At which biaxial strain in the (001) plane does the volume per atom of SrCaTi2O6 (Cmmm) reach 11.6 Å³, within 0.1 Å³? SevenNet-l3i5 calculations in SevenNet answer this. Only -2, -1, 0, +1 and +2 % are available as settings for the runs.

A first run at 0 % returns 11.9 Å³.
The current result is too high. We use the fact that stretching a crystal usually gives it more volume and choose -2 % as the next setting. This run gives 11.6 Å³.
The result meets the target 11.6 Å³ within the tolerance, and we stop here after two runs.